# Finding the share of O replaced by S that gives Ag2O (Pn-3m) a chosen band gap

The task here is to find the share of O replaced by S that brings the band gap of Ag2O (Pn-3m) to 1.182 eV, with a tolerance of 0.060 eV. The answer comes from calculations with PBE+D3(BJ) using VASP. The crystal structures were relaxed beforehand with PBEsol, a different method from the one used for these values. Calculations are available only at the following settings: 25, 50, 75 and 100 %.

The search begins at 25 %, where the result is 0.423 eV. Since the first run already sat at one end of the range of settings and its value was too low, the remaining candidates all lie on one side of it. Of these, 75 % comes next, and it gives 1.215 eV. The search therefore ends after two runs, since the result is within the tolerance.